At which shear strain between [110] and [001] does the minimum direct gap of Sc4ZnCdO8 (F-43m) reach 2.87 eV, within 0.01 eV? Calculations with PBEsol in VASP answer this. Calculations are available only at the following settings: 0, +1.5, +3 and +4.5 %.

The search starts at 0 %, where the calculation gives 2.98 eV. The first run used a setting at one end of the available range, and its value came out too high. Only the settings on one side of it therefore remain, and the next is +1.5 %, which gives 2.95 eV. Drawing a straight line through the last two results, we expect the target at about +5.5 %. The closest setting we can use is +4.5 %. It gives 2.87 eV. With this result inside the tolerance, the search is complete. It took three runs.